Which biaxial strain in the (001) plane brings the mean nearest-neighbour distance of GaIn3N4 (Pm) to 2.0728 Å, within 0.0020 Å? Calculations with PBE in Quantum ESPRESSO 7.5 can answer this. The available settings are limited to -2, -1, 0, +1 and +2 %, so the answer has to be taken from among these.

At +1 %, the calculation gives 2.0807 Å. Because stretching a crystal usually moves its atoms apart, and the current value is too high, the appropriate next step is -1 %. The run there gives 2.0650 Å. Linearly, the target would be reached at about 0.0 %. The nearest setting available is 0 %, and it yields 2.0724 Å. This agrees with 2.0728 Å within the tolerance, so no further runs are needed.